This workflow looks for the biaxial strain in the (001) plane that brings the volume per atom of Pb3Se2S (Immm) to 29.31 Å³, allowing a deviation of 0.04 Å³, and answers the question with SevenNet-0 calculations in SevenNet. The available settings are 0, +1.2, +2.4 and +3.6 %, and runs at any other setting are not possible.

At 0 %, the starting point, the result is 29.08 Å³. The value obtained so far is too low. Because stretching a crystal usually gives it more volume, the search moves to +2.4 %, which gives 29.60 Å³. The linear estimate from the last two runs is about +1.1 %. Taking the nearest available setting, +1.2 %, the calculation gives 29.34 Å³. The value is close enough to the target, and the workflow ends the search at this point.